Picking one of the crystals that contain oxygen by its density

We look for a density of 4.910 g/cm³, within 0.100 g/cm³, among 12 crystals that contain oxygen. Each candidate is calculated in turn with r2SCAN in VASP 6.6.1.

We already have the mean atomic mass for all candidates, as listed here.

| candidate | structure | mean atomic mass (u) |
|---|---|---|
| CaZnCd2O4 | P-42m | 49.28 |
| Ga2Ge2O7 | C2/c | 36.06 |
| Li2GeO3 | Cmc2_1 | 22.42 |
| MgZn3O4 | P3m1 | 35.56 |
| K2ZrWO6 | P4/mmm | 44.93 |
| Sr6GaBiO2 | P4/mmm | 83.64 |
| Cu2PbO2 | I4_1/amd | 73.26 |
| KNb2BiO6 | Fm-3m | 52.99 |
| TiVO4 | Pnc2 | 27.13 |
| BaSrHfTiO6 | F-43m | 54.73 |
| ZnSnO3 | Pnma | 46.42 |
| NaLaTa2O6 | Fm-3m | 61.98 |

For crystals that contain oxygen, earlier results suggest that mean atomic mass and density rise together: a higher mean atomic mass usually means a higher density. This is how the candidates are chosen.

For TiVO4, the first candidate, the result is 4.524 g/cm³.

Below the target. Next is MgZn3O4, with a mean atomic mass of 35.56 u, which is higher. The calculation gives 4.978 g/cm³.

That matches the target 4.910 g/cm³ within the tolerance, and the search ends after two runs.